## Search over biaxial strain in the (001) plane for a given band gap in CrW3O12 (Cm)

At which biaxial strain in the (001) plane does the band gap of CrW3O12 (Cm) reach 1.39 eV, within 0.01 eV? This is answered with PBEsol calculations in VASP 6.6.1. The accessible settings are limited to 0, +1, +2 and +3 %, and no intermediate values can be run.

Starting at 0 %, the result is 1.17 eV. With the first run at the end of the available range and its result too low, all remaining candidates lie on one side. +2 % is tried next and gives 1.34 eV. From a linear estimate through the last two runs, the target lies near +2.6 %. The run at +3 %, the closest available, gives 1.39 eV. That result lies within the tolerance, so the search stops here after three runs.

In order of execution, the runs discussed so far are summarized below.

```
strain (%)  band gap (eV)
0                    1.17
2                    1.34
3                    1.39
```